Searching among point defects in crystals that contain barium for a crystal with a set defect formation energy

Which of 8 point defects in crystals that contain barium has a defect formation energy of 3.313 eV, within 0.300 eV? I calculate the defect formation energy with PET-OMat-S+D3(BJ) in UPET 0.3.1, one candidate at a time.

From earlier calculations I already have the outward shift of the neighbours for every candidate:

```
candidate   crystal structure                                                                  defect  mean outward shift of neighbours (Å)
Ba2ZrTiO6               Fm-3m                                            Ti vacancy, cell of 39 atoms                                 0.107
BaSi2                  P4_332                                            Si vacancy, cell of 47 atoms                                 0.067
Ba3ZrSn2O9              P-3m1                              Ba vacancy (site 2 of 2), cell of 44 atoms                                 0.105
BaZrO3       cubic perovskite                                     Zr-on-Ba antisite, cell of 40 atoms                                -0.042
BaZnAsF                P4/nmm                                            Zn vacancy, cell of 31 atoms                                 0.014
BaTiO3                    R3m  Ba vacancy, −1.6% biaxial strain in the (0001) plane, cell of 34 atoms                                 0.033
Ba2HfTiO6                Amm2                                            Ba vacancy, cell of 29 atoms                                 0.053
Ba3Ge4                   Cmmm                              Ba vacancy (site 2 of 5), cell of 27 atoms                                 0.035
```

The choice follows what earlier results show for point defects in crystals that contain barium, namely that the defect formation energy tends to rise with the outward shift of the neighbours.

First I calculate the Ba vacancy in Ba2HfTiO6 and get 8.951 eV. Too high, so I move to a smaller outward shift of the neighbours and pick the Ba vacancy in BaTiO3 (0.033 Å). The result is 8.925 eV. Above the target. A crystal with a smaller outward shift of the neighbours comes next, the Zr-on-Ba antisite in BaZrO3 with -0.042 Å, giving 3.389 eV. The result lies within the tolerance, so this crystal is the one sought.